The density of Mn2AlSb (P2_1) is to be brought to 7.030 g/cm³, within 0.006 g/cm³. The required strain along [001] under uniaxial stress is found by runs with MACE-MPA-0, done in MACE 0.3.16. Only the settings -1, 0, +1 and +2 % are available for runs.

At 0 %, a first value of 7.071 g/cm³ is obtained.

The present value is too high. The side to search is set by a known relation: stretching a crystal usually lowers its density. Accordingly +2 % is used. It yields 6.988 g/cm³.

The target is placed at about +1.0 % by a straight line through the last two runs. The run at +1 %, the nearest setting, gives 7.030 g/cm³.

The result is close enough to 7.030 g/cm³, and the search is complete.

The following table shows all runs described so far. Earlier runs are placed first.

| strain (%) | density (g/cm³) |
|---|---|
| 0 | 7.071 |
| 2 | 6.988 |
| 1 | 7.030 |